## Screening crystals that contain nitrogen for a given transverse speed of sound

Target: a transverse speed of sound of 4.46 km/s, within 0.06 km/s. Candidates: 11 crystals that contain nitrogen. Method: PBEsol in the unnamed code, one candidate per run. Known beforehand for all candidates is the mean atomic mass, given here:

| candidate | mean atomic mass (u) |
|---|---|
| Ta4Cr3RuN4 (I4mm) | 86.41 |
| Ga3AlN4 (P3m1) | 36.52 |
| Ti3MoN4 (Pmmm) | 36.95 |
| ZrSn2N4 (R3m) | 54.95 |
| AlGa3P2N2 (Cm) | 40.76 |
| TaCo2N3 (C2/m) | 56.81 |
| ZrTaN2 (Pmma) | 75.05 |
| Mg4Si2GeSnN8 (P1) | 28.55 |
| ScAl2GaN4 (Pm) | 28.08 |
| GaIn2B5N8 (Pm) | 29.09 |
| Ti3C2N (I4/mmm) | 30.27 |

Previous results on crystals that contain nitrogen indicate that the transverse speed of sound is mostly lower when the mean atomic mass is higher. This trend directs the search.

The search starts with AlGa3P2N2, which gives 3.89 km/s. This is too low, so the next candidate has a lower mean atomic mass: ScAl2GaN4, with 28.08 u. It gives 4.47 km/s. The crystal meets the criterion, so no further candidate is needed. Total: two runs.